**Biaxial strain in the (001) plane required for a target volume per atom in Mo5Ge3 (I4/mcm)**

Mo5Ge3 (I4/mcm): the biaxial strain in the (001) plane is sought at which the volume per atom equals 15.03 Å³ within 0.03 Å³. Runs use PET-MAD-S 1.6 in UPET. The available settings are limited to -1.6, -0.8, 0, +0.8 and +1.6 %.

The search begins at −1.6 %, with a result of 14.72 Å³.

Stretching a crystal usually gives it more volume. With the value too low, the next run uses −0.8 % and gives 14.86 Å³.

The last two runs, joined by a straight line, put the target near +0.17 %. The run at 0 %, the closest setting available, gives 15.01 Å³.

This meets the target. Result: 0 %, 15.01 Å³, after three runs.